The task is to find which of 10 crystals that contain copper reaches a density of 6.89 g/cm³ ±0.20 g/cm³. Candidates are run one by one with PBEsol in the unnamed code. The table gives the mean atomic mass, known beforehand for all candidates.

```
candidate    structure  mean atomic mass (u)
GaCu7            Fm-3m                 64.32
CdCo6Cu2Si3       Cmmm                 56.45
Ga2Cu2SeS3          C2                 55.21
NbCu         CsCl type                 78.23
Cu4GeP10           R3m                 42.44
Cu2AgRu         P4/mmm                 84.01
Ti2CuAg           P4mm                 66.79
CaCu5           P6/mmm                 59.63
Cu2Ru        CdI2 type                 76.05
CuAgIr            P3m1                121.21
```

Going by past results for crystals that contain copper, those with a higher mean atomic mass mostly show a higher density, and the candidate is chosen accordingly.

First up: Cu4GeP10, giving 4.23 g/cm³. Too low. A higher mean atomic mass should help, so the next candidate is GaCu7, with a mean atomic mass of 64.32 u. It gives 9.15 g/cm³. By a linear estimate the target needs a mean atomic mass of about 54.27 u. I ran Ga2Cu2SeS3 (55.21 u), the nearest remaining, and got 4.82 g/cm³. A straight line through the last two results puts the target at a mean atomic mass of about 59.57 u. Closest among those left is CaCu5 (59.63 u), which gives 6.84 g/cm³. It matches 6.89 g/cm³, which ends the search after four runs.